The candidates are 11 crystals that contain sodium, and the target is a minimum direct gap of 4.679 eV, within 0.200 eV. Calculations with PBEsol in FLEUR MaX-R8.1 treat them one at a time. All structures were first relaxed with r2SCAN and then used for these calculations.

Known values of mean atomic mass for the candidates are as follows.

```
candidate      structure  mean atomic mass (u)
NaCuCl2             R-3m                    39
NaLi2LaBi2         P-3m1                    99
NaCuI2              R-3m                    85
NaTaN2              R-3m                    58
NaTlO2              R-3m                    65
Na3BrCl2          I4/mmm                    37
NaSrHfNbO6         F-43m                    48
NaSrP       half-Heusler                    47
Na2PtI6            Fm-3m                   111
NaCuBr2             R-3m                    62
NaCl           rock salt                    29
```

Within crystals that contain sodium, those with a higher mean atomic mass have mostly shown a smaller minimum direct gap in earlier results, and the selection follows this rule. The first candidate is NaLi2LaBi2, with a minimum direct gap of 0.856 eV. Since the result falls short of the target, the next choice is Na3BrCl2, whose mean atomic mass of 37 u is lower. It yields 4.575 eV. This is the crystal sought, and the search ends.